Tuning the maximum zone-centre phonon frequency without LO shift of SiC (P-6m2) by biaxial strain in the (0001) plane

For SiC (P-6m2), which biaxial strain in the (0001) plane gives a maximum zone-centre phonon frequency without LO shift of 1056.5 cm⁻¹, within 3.0 cm⁻¹? Each run is a rev-vdW-DF2 calculation in VASP. Only the following settings are available: -1.5, -1, -0.5 and 0 %.

At 0 %, the first run gives 998.6 cm⁻¹. The first run used a setting at one end of the range. Its result was too low. Only settings on one side remain. The next run uses -0.5 % and gives 1018.1 cm⁻¹. Draw a straight line through the last two results. It meets the target at roughly -1.48 %. Next run: -1.5 %, giving 1058.1 cm⁻¹. That meets the tolerance, and the search stops after three runs.

The table lists all runs described above, in the order they were made.

\begin{tabular}{lr}
\hline
strain (\%) & max. phonon at Γ, no LO shift (cm⁻¹) \\
\hline
0 & 998.6 \\
-0.5 & 1018.1 \\
-1.5 & 1058.1 \\
\hline
\end{tabular}